# Which of the crystals that contain vanadium has the wanted degree of spin polarisation near the Fermi level

Which of 11 crystals that contain vanadium has a degree of spin polarisation near the Fermi level of 66.70 %, within 2.00 %? The degree of spin polarisation near the Fermi level is calculated for one candidate at a time with PBEsol in GPAW 26.7.0. Before these calculations, the crystal structures had been relaxed with PBE+D3(BJ). Each candidate's mean atomic mass is already available, as listed here.

```
candidate  structure  mean atomic mass (u)
VMoSe3S         P3m1                    69
VSnSe2S2        P3m1                    65
VWS4           P-6m2                    61
VMoSe2S2        P3m1                    61
VNiS4          P-6m2                    40
HfVSe4          C2/m                    91
VCrS4          P-6m2                    39
VBiS4          P-6m2                    65
Zr2VSe4S2       C2/m                    68
ZrVSe2S2       P-3m1                    61
V2SeS3          P3m1                    46
```

Earlier results for crystals that contain vanadium show that those with a higher mean atomic mass mostly have a higher degree of spin polarisation near the Fermi level. This guides the choice among the candidates.

We begin with VMoSe3S. Its degree of spin polarisation near the Fermi level comes out as 32.73 %. To raise the result, we choose HfVSe4, whose mean atomic mass of 91 u is higher. The calculation gives 68.09 %. The search stops here, since this crystal meets the requirement. It took two runs.